This search goes through 9 sulfur-doped crystals until one reaches a maximum gap near the Fermi level of 5.857 eV within 0.060 eV. Calculations use PBE in CP2K, one candidate at a time. The distance to the site's neighbours of each candidate is known from earlier calculations:

```
candidate	crystal structure	defect	mean distance to neighbours (Å)
Ge2SnTe2Se	P3m1	S-doped, cell of 24 atoms	2.54
Ge3N4	I-43d	S-doped, cell of 28 atoms	2.28
Al3SbAs2	I-4m2	S-doped, cell of 30 atoms	2.47
AlIn2AsP2	I-4m2	S-doped, cell of 30 atoms	2.65
H3ClO	–	S-doped, sheet, cell of 20 atoms	1.42
Al2SbAs	P-4m2	S-doped, cell of 32 atoms	2.52
ScInN2	P2/m	S-doped, cell of 24 atoms	2.50
CsCaYTe3	Cmcm	S-doped, cell of 36 atoms	2.82
Si5GeN8	Pm	S-doped, cell of 28 atoms	2.22
```

Earlier results for sulfur-doped crystals show that those with a larger distance to the site's neighbours mostly have a smaller maximum gap near the Fermi level. This guides the choice of the next candidate.

First, S-doped Al3SbAs2 is calculated, giving a maximum gap near the Fermi level of 1.190 eV.

Too low. The next candidate, S-doped H3ClO, has a smaller distance to the site's neighbours of 1.42 Å and gives 5.884 eV.

The search therefore ends here, with this crystal as the one sought.